The density of InBi (P4/nmm) is to be brought to 7.711 g/cm³, within 0.100 g/cm³, by adjusting the share of Bi replaced by Sb. Each run is a PBEsol calculation in VASP. Calculations are available at the following settings only: 0, 25, 50, 75 and 100 %.

The first calculation, at 50 %, yields 8.191 g/cm³. The value exceeds the target. As one run does not reveal the direction, 25 % is tried next, giving 8.697 g/cm³.

From the last two runs, a linear estimate puts the target at about 74 %. At 75 %, the nearest setting to this, the result is 7.659 g/cm³. The result meets the target within the tolerance, and the search stops here, after three runs.